This brief looks for the biaxial strain in the (0001) plane at which WMoN2 (P3m1) has a Fermi velocity of 3.93 ×10⁵ m/s, to within 0.02 ×10⁵ m/s. The calculations use PBEsol and are run with VASP. For reference, the available settings are -4.5, -3, -1.5 and 0 %, and no others.

We begin at 0 %, which gives 3.68 ×10⁵ m/s. Since the first run already used the outermost setting and fell short, only one side of the range is left to try. With −1.5 %, the value comes out at 3.85 ×10⁵ m/s. The target is still ahead in the same direction. A run at −3 % gives 3.92 ×10⁵ m/s. This lies within the tolerance, so the search ends after three runs.